Finding the strain along [0001] under uniaxial stress that gives MgZnSe2 (R-3m) a chosen transverse strain

The transverse strain of MgZnSe2 (R-3m) is to reach 0.23 % within 0.05 %. The strain along [0001] under uniaxial stress needed is found by calculations with PBEsol in SIESTA. Of all settings, only -2, -1, +1 and +2 % can be used for runs.

Run 1 at +2 %: -0.49 %. The value so far is too low. Since a crystal that is stretched in one direction usually shrinks across it, the next setting is -1 %, which gives 0.24 %.

That matches 0.23 % within tolerance, and the search stops here, after two runs. Exactly 0.23 % lies at about -0.96 %, interpolated between runs.